In this part I wanted to find out at which thickness of a film with (110) faces the surface energy of Mg2ZnCdO4 (P4mm) reaches 0.78 J/m², within 0.01 J/m². To answer this I ran calculations with PBEsol in SIESTA. Runs were possible only at 4.4, 6.6, 8.8 and 11 Å, so I had to choose from these values.

For a starting point I chose 6.6 Å. This gave 0.83 J/m². With the value too high and only one point so far, I needed a second run to see the trend. At 8.8 Å I got 0.80 J/m². I had moved in the right direction but was still short of the target, so my next run was at 11 Å, further along. The result was 0.78 J/m². The result is within the tolerance, which ended the search after three runs.